We search 15 crystals that contain oxygen for one with an effective electron mass of 0.44 mₑ, within 0.03 mₑ, computing candidates one by one with PBEsol in SIESTA 5.4.2. For each candidate, the minimum direct gap from earlier calculations is as follows.

```
candidate	structure	minimum direct gap (eV)
ZrSi2O6	C222	5.389
MgAl4HgO8	F-43m	2.598
La2LuAlO6	P4/mmm	1.094
HfSnO4	Pmma	2.858
TaNbAg2O6	R-3	1.453
Na3TaNb2O9	Cm	2.252
YScO3	R3c	4.574
ScInO3	R32	2.927
MgZrO3	I4/mcm	2.000
Ca2LaNbO6	Pmm2	2.680
LaYAl2O6	P4/mmm	3.220
Mg2ZnHg3O6	C2/m	1.649
NaCNO	R3m	4.609
ScAlO3	C2/c	3.957
ScIn3O6	Cm	1.809
```

For crystals that contain oxygen, earlier results mostly pair a larger minimum direct gap with a larger effective electron mass. Candidates are picked with this in mind. Starting from Ca2LaNbO6, the calculated effective electron mass is 0.62 mₑ. Too high. Moving to a smaller minimum direct gap, we try Na3TaNb2O9 (2.252 eV) and get 0.45 mₑ. With this result, the crystal that was looked for is found after two runs.